For NiIrSiGe (Pm), the biaxial strain in the (001) plane is varied until the mean nearest-neighbour distance equals 2.3478 Å within 0.0006 Å. All runs use PBEsol in GPAW 26.7.0. The available settings are limited to -2.25, -1.5, -0.75 and 0 %.

The first run is made at -1.5 %. Result: 2.3442 Å. The value so far is too low. Since stretching a crystal usually moves its atoms apart, -0.75 % was run next. It gave 2.3479 Å. This is within the tolerance of the target, and the search ends.